Tuning the c-axis phonon-limited resistivity at 300 K of TiCu (P4/nmm) by pressure

We want to find the pressure at which the c-axis phonon-limited resistivity at 300 K of TiCu (P4/nmm) reaches 17.70 μΩ cm, within 0.10 μΩ cm. To answer this, we run calculations with PBEsol in the unnamed plane-wave code. Only the settings 0, 1.5, 3, 4.5 and 6 GPa are open to us for calculations.

We start at 1.5 GPa and obtain 19.40 μΩ cm.

This is too high, and one run does not show which way to move, so we make a second run at 4.5 GPa. It gives 18.27 μΩ cm.

A linear estimate from the last two points puts the target at about 6.0 GPa. The closest setting available is 6 GPa, and it yields 17.76 μΩ cm.

This lies within the tolerance of the target, so the search ends after three runs.

To keep track of the steps, the table below sets out every run in the order in which it happens.

\begin{tabular}{lr}
\hline
pressure (GPa) & c-axis phonon-limited resistivity at 300 K (μΩ cm) \\
\hline
1.5 & 19.40 \\
4.5 & 18.27 \\
6 & 17.76 \\
\hline
\end{tabular}